For W2MoS9 (Cmmm), the pressure giving a volume per atom of 27.15 Å³ (within 0.03 Å³) is determined by a series of PBEsol runs in CP2K. No settings other than 0, 0.5, 1 and 2 GPa were considered in the runs.

A first run at 0 GPa gives 27.32 Å³. The result is too high, and pressure lowers the volume per atom. The next setting is therefore 0.5 GPa, for which 27.14 Å³ is obtained. This result lies within the tolerance, so no further runs are made.